**Determination of the biaxial strain in the (0001) plane at which SiSn3O8 (R-3) attains a specified effective hole mass**

For SiSn3O8 (R-3), runs with optB88-vdW in SIESTA were used to locate the biaxial strain in the (0001) plane that gives an effective hole mass of 3.16 mₑ ± 0.04 mₑ. Calculations are available only at the following settings: -1, -0.5, +0.5 and +1 %.

The search begins at -0.5 %, where the result is 2.80 mₑ. The value is too low, and a single point does not indicate the direction of change. A second run at +1 % gives 2.31 mₑ. As the previous step increased the distance from the target, the next run is at -1 %, on the opposite side. It yields 3.14 mₑ. As the result falls within the tolerance, the search is complete.